Finding the biaxial strain in the (10-10) plane that gives MgZn3O4 (P3m1) a target volume per atom

The aim here is to find the biaxial strain in the (10-10) plane at which MgZn3O4 (P3m1) has a volume per atom of 12.031 Å³, within 0.020 Å³, using MACE-MPA-0+D3(BJ) calculations in MACE. The permitted settings are fixed at -2.25, -1.5, -0.75 and 0 %, and no other values can be requested.

The first run, at -1.5 %, gives 11.921 Å³. Because stretching a crystal usually gives it more volume and the current value is too low, the workflow selects -0.75 % as the next setting. It returns 12.000 Å³.

Still short of the target, although the direction was correct. A run further on, at 0 %, returns 12.081 Å³. Between -0.75 % and 0 %, which are neighbours among the available settings, the result passes through 12.031 Å³ without either run landing within the tolerance. The closest result is 12.000 Å³, from -0.75 %. Interpolating linearly gives an estimate of about -0.46 %.

A complete list of the runs, in chronological order, is given below.

<table>
<tr><th>strain (%)</th><th>volume per atom (Å³)</th></tr>
<tr><td>-1.5</td><td>11.921</td></tr>
<tr><td>-0.75</td><td>12.000</td></tr>
<tr><td>0</td><td>12.081</td></tr>
</table>